The strain normal to the plane of Fe2Ni2N (P4/mmm) should come to -1.49 %, give or take 0.20 %. We vary the biaxial strain in the (001) plane and compute the strain normal to the plane with PBE in Quantum ESPRESSO. The available settings are -2.4, -1.2, +1.2 and +2.4 %. No other settings can be run.

The first run, at -1.2 %, gives 0.83 %.

So far the result is too high. We know that a crystal that is stretched in a plane usually gets thinner across it. This points to +1.2 %, which gives -0.79 %.

A linear estimate from the last two runs points to about +2.2 %. We run the nearest setting, +2.4 %, and get -1.54 %.

The value is close enough. The search ends after three runs.